### Choosing the pressure that gives Sc3InN4 (C2/m) a wanted electronic permittivity

At which pressure does the electronic permittivity of Sc3InN4 (C2/m) come to 9.611, within 0.004? This is answered with calculations in VASP, using PBE. Runs can be carried out at 0, 1.5, 3, 4.5 and 6 GPa and at no other settings.

We begin with a run at 0 GPa. This gives 9.675. With the starting setting at the edge of what is available and its result above the target, the search can only proceed in one direction. It moves to 1.5 GPa, where the calculation returns 9.651. Drawing a straight line through the last two results gives about 4.0 GPa for the target. The nearest setting available is 4.5 GPa. It yields 9.611. That meets the target of 9.611. No further runs are needed.

All runs from this section appear in the table below. They are given in the order in which they were made.

```
pressure (GPa)  electronic relative permittivity
0                                          9.675
1.5                                        9.651
4.5                                        9.611
```